The volume per atom of crystals that contain aluminium and the choice of a crystal

We now seek, among 14 crystals that contain aluminium, a crystal with a volume per atom of 26.0 Å³, allowing 0.7 Å³. The volume per atom is obtained with PET-OMat-S in UPET for one candidate after another.

The mean atomic mass is already known for all candidates. It is listed in the following table.

| candidate | structure | mean atomic mass (u) |
|---|---|---|
| TiV3Al2C2 | P3m1 | 34.8 |
| AlCo | P4/nmm | 43.0 |
| AlIn3As2P2 | Fmm2 | 72.9 |
| Al2InAs2P | Cm | 58.3 |
| PrAlO3 | R-3c | 43.2 |
| AlInAs2 | P-4m2 | 72.9 |
| AlCoNiCu | F-43m | 52.0 |
| Al2GaAsP2 | Cm | 43.4 |
| Al5CoRh4 | P4/m | 60.5 |
| AlInFe4B4 | Cmmm | 40.8 |
| AlCoRu | I4mm | 62.3 |
| AlIn7Sb2N6 | Pm | 72.4 |
| AlCu3 | P6_3/mmc | 54.4 |
| Al2InN3 | Immm | 35.1 |

In earlier results for crystals that contain aluminium, the crystals whose mean atomic mass is higher mostly have a volume per atom that is larger. This trend guides the choice.

1. The first candidate is Al2InAs2P, whose volume per atom comes out as 24.3 Å³.
2. Since the value is too low, the next candidate is AlCoRu, with a higher mean atomic mass of 62.3 u. Its result is 12.8 Å³.
3. Contrary to the rule of thumb, AlCoRu lies further from the target. Evidently the mean atomic mass is not the whole story, and we continue. Since the value is too low, the next candidate is AlIn3As2P2, with a higher mean atomic mass of 72.9 u. Its result is 26.3 Å³.

This crystal is therefore the one we were looking for.